## Which strain along [010] under uniaxial stress gives the volume per atom we want for AlIn3Sb3As (Pm)

We want the strain along [010] under uniaxial stress at which AlIn3Sb3As (Pm) has a volume per atom of 31.879 Å³, to within 0.020 Å³. To find it we run PBE+D3(BJ) in VASP 6.6.1 at several settings. Runs are possible only at 0, +1.2, +2.4 and +3.6 %.

The first run, at 0 %, gives 31.651 Å³. The current result is too low. It helps to recall that stretching a crystal usually gives it more volume. Following that, we moved to +1.2 %, with a result of 31.808 Å³. Since the last step fell short, the next setting is +3.6 %, beyond it. It yields 32.059 Å³. Fitting a straight line to the last two runs gives an estimate of about +1.9 %. We take +2.4 %, as close as we can get, and obtain 31.926 Å³. Between the neighbouring settings +1.2 % and +2.4 % the result passes through 31.879 Å³, but neither run lands within the tolerance. The nearest is +2.4 % with 31.926 Å³. A straight line between the two results puts the crossing at about +1.9 %. No setting is found.